Our question is simple to state: what share of Sb replaced by Bi brings the mean nearest-neighbour distance of Li3Sb (Fm-3m) to 2.8363 Å, to within 0.0030 Å? Calculations with PBEsol in VASP will tell us. Runs are available at 0, 25, 50, 75 and 100 % and at no other settings.

Our starting point is 25 %, which gives 2.8145 Å.

The value is below the target, but a single run does not show the direction. A second run at 75 % gives 2.8476 Å.

A straight line through the last two runs reaches the target at about 58 %. The nearest available setting is 50 %, which gives 2.8356 Å.

This lies within the tolerance, so we are done.